Which biaxial strain in the (0001) plane gives VAlO3 (R-3) a maximum atomic spin moment of 1.782 μB, to within 0.002 μB? We find out by calculating with optB86b-vdW in VASP 6.6.1. We don't relax the structures in these runs. That step uses PBEsol, a different method, and happens first. We can only run calculations at -4.5, -3, -1.5 and 0 %, so those are the settings we have to work with.

We start at 0 % and get 1.786 μB. Starting at an end of the range, we get a value that is too high. That leaves one direction to search in. -3 % comes next and gives 0.867 μB.

The results at -3 % and 0 % lie on either side of the target, so we pick -1.5 % in between and get 1.781 μB. We now hit 1.782 μB within the tolerance, which finishes the search after three runs.